A density of states near the Fermi level of 0.698 states/eV per atom, within 0.050 states/eV per atom, is the target of this search among 14 crystals of space group F-43m. For each candidate, the density of states near the Fermi level is obtained from a separate LDA calculation in Quantum ESPRESSO 7.5. Earlier calculations provide the mean nearest-neighbour distance for each candidate. These values are collected below.

<table>
<tr><th>candidate</th><th>mean nearest-neighbour distance (Å)</th></tr>
<tr><td>LiAlPtSn</td><td>2.7248</td></tr>
<tr><td>ZrGaIr4</td><td>2.7028</td></tr>
<tr><td>ZrAlIr4</td><td>2.6980</td></tr>
<tr><td>TiAlAgIr</td><td>2.6675</td></tr>
<tr><td>CsKMoF6</td><td>2.1743</td></tr>
<tr><td>Li2InPt</td><td>2.6880</td></tr>
<tr><td>ZrHfAl4</td><td>2.7546</td></tr>
<tr><td>CsKWF6</td><td>2.1868</td></tr>
<tr><td>TiNbCu4</td><td>2.5173</td></tr>
<tr><td>InCoCuAu</td><td>2.6274</td></tr>
<tr><td>VAlFeCo</td><td>2.4263</td></tr>
<tr><td>LiMgPtSn</td><td>2.7481</td></tr>
<tr><td>HfTiAl4</td><td>2.7101</td></tr>
<tr><td>CsKCrF6</td><td>2.0658</td></tr>
</table>

The choice of candidates is guided by earlier results for crystals of space group F-43m, in which a larger mean nearest-neighbour distance mostly goes with a lower density of states near the Fermi level.

A first calculation is made for LiAlPtSn, yielding 0.240 states/eV per atom.

A smaller mean nearest-neighbour distance is sought in the next candidate because the last result lies below the target. This leads to TiNbCu4, with 2.5173 Å, which gives 1.645 states/eV per atom.

A linear estimate from the last two results places the target near a mean nearest-neighbour distance of 2.6572 Å. The closest remaining candidate is TiAlAgIr, at 2.6675 Å, which yields 0.849 states/eV per atom.

From the last two results, a linear estimate points to a mean nearest-neighbour distance of roughly 2.6960 Å. Among those left, ZrAlIr4 is closest with 2.6980 Å. It returns 0.737 states/eV per atom.

The target is thereby met within the tolerance, and this crystal is taken as the one looked for.